At which biaxial strain in the (10-10) plane does the density of HgSe (P3_121) reach 8.45 g/cm³, within 0.03 g/cm³? Calculations with r2SCAN+D3(BJ) in VASP answer this. The choice of setting is restricted to 0, +1.5, +3 and +4.5 %.

At 0 %, the first result is 8.78 g/cm³. With the value too high and given that stretching a crystal usually lowers its density, the next run uses +3 %. It gives 8.51 g/cm³.

Moving further in the same direction, a run at +4.5 % gives 8.37 g/cm³. Between the neighbouring settings +3 % and +4.5 %, the results pass the target 8.45 g/cm³ without either coming within the tolerance. Setting +3 % comes closest, with 8.51 g/cm³. By linear interpolation the target would be reached at about +3.6 %.